# Which share of In replaced by Ga gives In2SbAs (P-4m2) the wanted mean nearest-neighbour distance

This entry tracks a search over share of In replaced by Ga for In2SbAs (P-4m2). The target is a mean nearest-neighbour distance of 2.712 Å within 0.009 Å, and each run uses r2SCAN in the unnamed plane-wave code. Of all possible settings, only 0, 25, 50, 75 and 100 % can be used in a run.

At 50 %, the first calculation returns 2.591 Å. The value lies below the target. Since one run cannot tell which direction helps, a second is made at 25 %, with 2.606 Å. The value moved toward the target without reaching it. A run further along, at 0 %, returns 2.714 Å. That is within tolerance, so the search stops here.